Which strain along [1-100] under uniaxial stress brings Al2GaAs3 (P3m1) to the set transverse strain

This search looks for the strain along [1-100] under uniaxial stress that brings the transverse strain of Al2GaAs3 (P3m1) to -0.20 %, within 0.04 %, using PET-OMAD-S+D3(BJ) in UPET. The settings open to us are limited to -1.6, -0.8, +0.8 and +1.6 %.

The first run, at -0.8 %, gives 0.22 %.

Current result too high, and a crystal that is stretched in one direction usually shrinks across it, so the search moves to +0.8 %. Result: -0.21 %. This is within the tolerance, so the search ends.